Calculations with PBEsol in VASP 6.6.1 are used to find at which biaxial strain in the (001) plane the volume per atom of HfTiN2 (P4/mmm) comes to 10.959 Å³, within 0.040 Å³. Runs could be performed at -1.5, 0, +1.5 and +3 % and at no other settings.

At 0 %, the first run yields 10.449 Å³.

Here the value was too low, and stretching a crystal usually gives it more volume. The next setting chosen on that basis was +3 %, giving 10.956 Å³.

Since this is within the tolerance of the target value, the search was complete after two runs.